At which share of Cd replaced by Ti does the lattice parameter a of CdS (wurtzite) reach 4.164 Å, within 0.001 Å? Calculations with r2SCAN in the unnamed plane-wave code answer this. Calculations are available only at 0, 5.56, 12.5 and 25 %.

The first run is made at 5.56 %. The result is 4.160 Å.

The value is too low. With only one run, the direction is unclear. A run at 0 % gives 4.164 Å. At 0 %, the result of 4.164 Å meets the target of 4.164 Å. The search ends after two runs.